# Selecting among crystals that contain aluminium a crystal with a chosen band gap

In this example we ask which of 11 crystals that contain aluminium has a band gap of 2.1 eV, within 0.2 eV. The band gap is calculated for one candidate at a time, using G0W0@PBE in VASP. Before these calculations were made, the structures were relaxed with r2SCAN.

Before we begin, we collect the known values of mean atomic mass for all candidates in a table.

| candidate | structure | mean atomic mass (u) |
|---|---|---|
| AlBN2 | P3m1 | 16.45 |
| Al3InSbP3 | Pmm2 | 51.31 |
| AlIn3As2P2 | Pmm2 | 72.90 |
| Al5BN6 | P3m1 | 19.15 |
| YAlO3 | R3m | 32.78 |
| YAl2GaN4 | Pm | 33.58 |
| GaAlAs2 | R3m | 61.64 |
| ScAlO3 | R3c | 23.99 |
| TaAl3 | I4/mmm | 65.47 |
| YAl3O6 | R3 | 26.58 |
| AlGa3SbP3 | Pmm2 | 56.35 |

Within crystals that contain aluminium, earlier results show that the band gap is mostly smaller when the mean atomic mass is higher. This observation guides the choice that follows.

Our starting candidate is YAlO3, whose band gap is found to be 4.7 eV. Because this is too high, the next run is for Al3InSbP3, a crystal with a higher mean atomic mass (51.31 u). It yields 1.5 eV. We are below the target, so we look for a lower mean atomic mass. The choice falls on YAl2GaN4, with 33.58 u, which gives 3.2 eV. After three runs, the search can be brought to a close. The results so far, read together with the guiding rule, place the mean atomic mass of the wanted crystal between 33.58 u and 51.31 u. None of the candidates not yet tried lies in this interval. The nearest value obtained was that of Al3InSbP3, at 1.5 eV.